Goal: among 10 crystals that contain niobium, find one whose shear modulus is 23.0 GPa within 5.0 GPa. Method: PET-OMAD-S calculations in UPET 0.3.1, one candidate after another. From earlier calculations, the formation energy of every candidate is already known:

| candidate | formation energy (eV/atom) |
|---|---|
| NbCu3Se4 (I-42m) | -0.317 |
| HfTa2Nb2C5 (Cm) | -0.755 |
| Ta2Nb2CN3 (Cmm2) | -1.132 |
| MgNb3 (Pm-3n) | 0.239 |
| TiNb3Si2C6 (P3m1) | 0.010 |
| ScNbC2 (R-3m) | -0.682 |
| NbWMo2 (P2/m) | -0.048 |
| TiNbC2 (P-6m2) | -0.538 |
| TaNb3Bi2As2 (Cm) | -0.220 |
| HfNb3Si4 (Pmm2) | -0.459 |

The choice is guided by earlier results for crystals that contain niobium. In these, the crystals with a higher formation energy mostly have a lower shear modulus.

We start with ScNbC2, which gives 154.6 GPa. The value exceeds the target, so a crystal with a higher formation energy comes next. For MgNb3, with 0.239 eV/atom, the result is 21.8 GPa. No further crystals need to be checked, because this result is within the tolerance. This crystal is the one that was looked for.